## Pressure as a means of fixing the mean nearest-neighbour distance of NiSi2 (fluorite)

Target: a mean nearest-neighbour distance of 2.321 Å ± 0.004 Å for NiSi2 (fluorite). Parameter varied: pressure. Method: PBE, GPAW. Only the settings 0, 4, 8, 12 and 16 GPa are available for the calculations.

Starting at 4 GPa, the calculation yields 2.340 Å. At this stage the result is too high, and pressure usually brings the atoms closer together. Setting 12 GPa is therefore run next. It gives 2.306 Å.

On a linear estimate the target lies at about 8.5 GPa. Of the settings available, 8 GPa is nearest. It gives 2.322 Å. With this result inside the tolerance, the search is concluded.